The task is to pick, from 13 crystals of space group Pm, a crystal whose volume per atom is 10.239 Å³, within 0.700 Å³. The volume per atom is computed with r2SCAN in VASP 6.6.1, one candidate after another.

For each candidate, the known mean atomic mass is given in the following table.

| candidate | mean atomic mass (u) |
|---|---|
| Bi5Sb3Se12 | 117.89 |
| Ti4Ta2NbMoC8 | 52.39 |
| MgZn3SeS3 | 49.45 |
| Si7GeSn12 | 84.69 |
| Zr2TaWSi4 | 82.45 |
| HfNb3Si2Ge2 | 82.33 |
| Ge11Sn5 | 87.03 |
| CoNi3Si2Ge2 | 54.56 |
| TaNb3P2N2 | 68.70 |
| Sc4GaIn3N8 | 44.13 |
| TiMoCN | 42.46 |
| In2AsP | 83.88 |
| Zn3HgTe2Se2 | 101.23 |

To choose the next candidate, it helps that for crystals of space group Pm a higher mean atomic mass has mostly gone with a larger volume per atom in earlier results.

First up is TaNb3P2N2, and its volume per atom is 13.532 Å³. The value is above the target. A crystal with a lower mean atomic mass is needed, so I took CoNi3Si2Ge2 (mean atomic mass of 54.56 u), and it gives 12.484 Å³. That is too high, so the next candidate should have a lower mean atomic mass: MgZn3SeS3, with 49.45 u. It gives 21.055 Å³. Against the trend, MgZn3SeS3 ends up further from the target. That means the mean atomic mass does not account for everything. Since the result is too high, I moved to a crystal with a lower mean atomic mass, namely TiMoCN (42.46 u), which gives 10.078 Å³. With this result the crystal counts as a match for 10.239 Å³, and no further candidates need to be checked.